## Finding the pressure that gives AlIn4P5 (Imm2) a target minimum direct gap

Using PBE in GPAW, we seek the pressure for which the minimum direct gap of AlIn4P5 (Imm2) comes to 1.29 eV, allowing a tolerance of 0.03 eV. Only the settings 0, 2, 4, 6 and 8 GPa were available for the calculations, and any answer must be drawn from them.

The search opens with a run at 0 GPa, which gives 0.86 eV. With the first run at a limit of the range and its value too low, the search could move in one direction only. It turned next to 2 GPa, and the result was 1.02 eV. Following a linear estimate of about 5.4 GPa from the last two runs, we take the closest available setting, 6 GPa, which gives 1.29 eV. The result falls within the tolerance, which ends the search after three runs.